### Finding the biaxial strain in the (001) plane that gives Sr3HfTiO7 (I4mm) a desired volume per atom

We ask at which biaxial strain in the (001) plane the volume per atom of Sr3HfTiO7 (I4mm) reaches 13.7 Å³, within 0.1 Å³, and answer this with PBEsol calculations in VASP 6.6.1. Runs are available at -2.4, -1.2, 0, +1.2 and +2.4 % and at no other settings.

The first run, at -1.2 %, gives 13.4 Å³.

The value so far is too low. Since stretching a crystal usually gives it more volume, the next run moved to 0 %, which gave 13.7 Å³. That result lies within the tolerance, and no further runs were needed. The search took two runs in total.